Which strain along [0001] under uniaxial stress yields the wanted density in YSc2N3 (P-3m1)

The goal is the strain along [0001] under uniaxial stress at which YSc2N3 (P-3m1) has a density of 5.00 g/cm³, to within 0.01 g/cm³. Each run uses PBEsol in the unnamed plane-wave code. The available settings are -2, -1, 0, +1 and +2 %. No others can be computed.

The first run, at 0 %, gives 5.02 g/cm³. Current value: too high. Because stretching a crystal usually lowers its density, we move to +2 %. Result: 4.96 g/cm³.

A straight line through the last two results points to +0.7 %. The nearest setting we can use is +1 %. It gives 4.99 g/cm³. The target is 5.00 g/cm³, and this result lies within the tolerance. We stop here.

The runs, in the order they were carried out, are collected here.

```
strain (%)  density (g/cm³)
0                      5.02
2                      4.96
1                      4.99
```